A wanted mean nearest-neighbour distance for PbSe (rock salt) by adjusting the share of Pb replaced by Sn

At which share of Pb replaced by Sn does the mean nearest-neighbour distance of PbSe (rock salt) reach 3.030 Å, within 0.004 Å? Runs with r2SCAN in VASP 6.6.1 answer this. The available settings are 0, 25, 50, 75 and 100 %. No other setting can be run.

A first run at 100 % yields 3.005 Å.

The opening run, at the extreme setting, gave a value below the target. That leaves settings on a single side, and 75 % came next, with a result of 3.029 Å.

That result is within the tolerance, and the search stops after two runs.